The search covers 12 crystals that contain arsenic. Sought: a minimum optical phonon frequency of 71 cm⁻¹ within 4 cm⁻¹, calculated with PBE in GPAW, one candidate per run.

Known volume per atom per candidate, taken from previous calculations:

```
candidate      structure  volume per atom (Å³)
Al2In3As4P            Cm                  26.2
AlInAs2            P-4m2                  26.3
ZnSnAsP               Cc                  24.6
HgSnAsN             P3m1                  23.3
Mg2ZnAsP            P3m1                  19.5
Al3AsP2            I-4m2                  21.8
TiTl2As2S6           P-3                  25.4
AlAsN2              P3m1                  14.5
LiZnAs      half-Heusler                  17.7
Li3LaAsP            P3m1                  18.7
RuAsP             Pmn2_1                  15.9
Ga2BAs3             P3m1                  20.6
```

Guide for the search: in crystals that contain arsenic, earlier results pair a larger volume per atom mostly with a lower minimum optical phonon frequency.

For LiZnAs, calculated first, the result is 173 cm⁻¹. Since the value is above the target, AlInAs2 follows, with its larger volume per atom of 26.3 Å³. It gives 70 cm⁻¹. This crystal is the one sought. Search complete.